### Which biaxial strain in the (0001) plane gives the wanted density for RhRu9 (P-6m2)

I look for the biaxial strain in the (0001) plane that gives RhRu9 (P-6m2) a density of 11.946 g/cm³, within 0.030 g/cm³. Method: GFN1-xTB, run in tblite. I can only run the calculation at -3, -2, -1 and 0 %.

At -2 % the result is 12.293 g/cm³. So far the result is too high. I know that stretching a crystal usually lowers its density. That points to -1 %, and there I got 12.110 g/cm³. The last two points, joined by a straight line, put the target near -0.1 %. Closest available: 0 %. It gives 11.929 g/cm³. This result is within the tolerance, so no further runs are needed.